Searching germanium-doped crystals for a chosen substitution energy

This search runs through 9 germanium-doped crystals, one PET-OMat-S calculation in UPET at a time, until a substitution energy of 0.801 eV, within 0.100 eV, turns up. Each candidate's distance to the site's neighbours comes from earlier calculations and appears in the table below.

```
candidate  crystal structure                      defect  mean distance to neighbours (Å)
Cu2AgSn                P-6m2  Ge-doped, cell of 32 atoms                            2.524
InCo3BiS2               R-3m  Ge-doped, cell of 28 atoms                            2.676
Pd                       fcc  Ge-doped, cell of 27 atoms                            2.762
GaInO3                   R3c  Ge-doped, cell of 40 atoms                            1.977
Sc3InN                 Pm-3m  Ge-doped, cell of 35 atoms                            3.116
TiMo3C2N2              P-3m1  Ge-doped, cell of 32 atoms                            2.371
AlInBiAs                 R3m  Ge-doped, cell of 28 atoms                            2.613
Fe8Co3Ni               Pm-3m  Ge-doped, cell of 24 atoms                            2.378
RuWSi                  P-62m  Ge-doped, cell of 27 atoms                            2.410
```

Earlier data on germanium-doped crystals suggest that the distance to the site's neighbours and the substitution energy move apart: a larger distance to the site's neighbours mostly comes with a lower substitution energy. The choice of candidates follows this. The first candidate is Ge-doped Pd, and its substitution energy comes out at −1.671 eV. To raise the value, we try Ge-doped TiMo3C2N2, with a distance to the site's neighbours of 2.371 Å, which is smaller. It returns 3.373 eV. A linear estimate places the target at a distance to the site's neighbours of about 2.570 Å. The candidate nearest to that is Ge-doped AlInBiAs, at 2.613 Å, and it gives 0.922 eV. The last two results, joined by a straight line, suggest a distance to the site's neighbours of about 2.625 Å. Among those left, Ge-doped InCo3BiS2 (2.676 Å) fits best. Its result is −0.327 eV. For a crystal that meets the target of 0.801 eV, the results and the search rule call for a distance to the site's neighbours from 2.613 Å to 2.676 Å. That is where the search stops, because no untried candidate falls in the range. The closest value so far, 0.922 eV, belongs to Ge-doped AlInBiAs.